The goal is an electron affinity of 3.962 eV for W2MoS6 (single layer), give or take 0.020 eV. The question is what strain along a shortest lattice vector under uniaxial stress gets there. We use PBEsol calculations in GPAW 26.7.0 to find out. Runs were possible at a fixed set of settings only. These were 0, +1.2, +2.4 and +4.8 %.

A first calculation at +1.2 % gives 4.054 eV.

The result is above the target. We need a second point to learn the direction. At 0 %, we get 3.973 eV.

That meets the target of 3.962 eV, so the search is over.